**A target Young's modulus among crystals of space group R-3m**

Using PBEsol in the unnamed plane-wave code, we calculate the Young's modulus of 11 crystals of space group R-3m one at a time until one reaches 146 GPa, within 10 GPa.

From earlier calculations, the volume per atom of each candidate is already known, and the values are listed below.

```
candidate	volume per atom (Å³)
ZnCdO2	11.2
Y3Sc4N7	12.5
In4C3	16.7
CaPbCl4	25.9
SiSn4	31.6
ScTaC2	11.4
Zr3Ge3N8	11.8
TiNiSi4	14.4
Gd2C	22.7
Cu4GeTe5	20.6
K4PCl	37.3
```

Among crystals of space group R-3m, a larger volume per atom has mostly gone together with a lower Young's modulus in earlier results. This trend, which we apply only within crystals of space group R-3m, guides our choice.

Beginning with CaPbCl4, we find a Young's modulus of 35 GPa. The value is too low. A smaller volume per atom should help, so we take Cu4GeTe5, whose volume per atom is 20.6 Å³, and obtain 81 GPa. A linear estimate based on the last two results gives a volume per atom of about 13.1 Å³, and Y3Sc4N7, with 12.5 Å³, is closest among the remaining candidates. Its result is 341 GPa. The linear estimate from the last two results is a volume per atom of roughly 18.6 Å³. Among those left, In4C3, at 16.7 Å³, is nearest, and its calculation gives 143 GPa. The search is thus finished after four runs, since this crystal is the one we set out to find.